For Si2GeSnO8 (Imm2), we looked for the share of Si replaced by Hf at which the density was 7.491 g/cm³, give or take 0.100 g/cm³. We ran r2SCAN in the unnamed code at one setting after another. We could only run calculations at 0, 25, 50, 75 and 100 %, so we limited the search to these settings.

We started at 0 % and got 5.621 g/cm³.
We had started at one end of the range, and the result there was already too low. Because no setting lay further out on that side, the search could only continue in the other direction. The next run used 50 % and returned 6.995 g/cm³.
Using a linear estimate from the last two runs, we expected the target at about 68 %. The run at 75 %, the nearest available setting, gave 7.522 g/cm³.
Since this was close enough to the target of 7.491 g/cm³, no further runs were needed.